We wish to determine the pressure that brings the volume per atom of Cu6PtIr3 (P-6m2) to 13.21 Å³, to within 0.03 Å³. The calculations are made in SevenNet with SevenNet-0. The available settings are limited to 0, 2, 4, 6 and 8 GPa, and the answer must be sought among these.

To begin with, we try 8 GPa, and the result is 12.96 Å³. Our result is too low, and we use what is known to decide the next step. As pressure lowers the volume per atom, the appropriate setting is 4 GPa. With it we obtain 13.22 Å³. With this result the target is met within the tolerance. In total the search required two runs.